The question is at which biaxial strain in the (0001) plane the maximum zone-centre phonon frequency without LO shift of WN (WC type) reaches 298.80 cm⁻¹, within 2.00 cm⁻¹. I answer it with CHGNet 0.3.0 calculations in the chgnet package. The set of settings I can compute is fixed to 0, +1, +2 and +3 %, and no other setting can be checked.

The first run, at 0 %, gives 293.03 cm⁻¹. +1 % is my second choice: the first run sat at one end of the available settings and returned a value that was too low, so the remaining options all lie on one side. The run with +1 % gives 303.72 cm⁻¹. No available setting meets the tolerance. The target of 298.80 cm⁻¹ lies between the results for 0 % and +1 %, which are neighbouring settings, but neither result is close enough. The closer of the two is +1 %, at 303.72 cm⁻¹. A straight line between the two results reaches 298.80 cm⁻¹ at about +0.5 %.